The task: among 9 indium-doped crystals that contain nitrogen, find a crystal with a change in volume per atom of 1.9 %, within 0.1 %. UPET with PET-MAD-S 1.6 calculates one candidate after another. Earlier calculations provide the following values of the distance to the site's neighbours for the candidates.

```
candidate  crystal structure                      defect  mean distance to neighbours (Å)
YSc5N6                  P2/m  In-doped, cell of 24 atoms                             2.30
Si3Ge3N8                  Pm  In-doped, cell of 28 atoms                             2.02
Sc5AlN6                 C2/m  In-doped, cell of 24 atoms                             2.27
TiMoN2              P6_3/mmc  In-doped, cell of 32 atoms                             2.27
AlGa3PN3                P3m1  In-doped, cell of 32 atoms                             2.15
Nb2MoCN2               P-6m2  In-doped, cell of 24 atoms                             2.29
BN                  wurtzite  In-doped, cell of 72 atoms                             1.93
Sc2AgGeN4              P-6m2  In-doped, cell of 32 atoms                             2.23
Al3GaP2N2               P3m1  In-doped, cell of 32 atoms                             2.20
```

Among indium-doped crystals that contain nitrogen, a larger distance to the site's neighbours mostly goes with a smaller change in volume per atom, as earlier results show. The search uses this to choose its candidates.

The first candidate, In-doped Si3Ge3N8, gives 3.7 %. This is too high, so the next candidate has a larger distance to the site's neighbours: In-doped Sc2AgGeN4, with 2.23 Å. It gives 0.8 %. Joining the last two results by a straight line, we expect the target at a distance to the site's neighbours of about 2.15 Å. In-doped AlGa3PN3, at 2.15 Å, lies nearest and gives 2.1 %. The last two points, on a straight line, place the target near a distance to the site's neighbours of 2.16 Å. We choose In-doped Al3GaP2N2, whose distance to the site's neighbours of 2.20 Å comes closest, and obtain 2.0 %. With this result, the search has found the crystal it needs.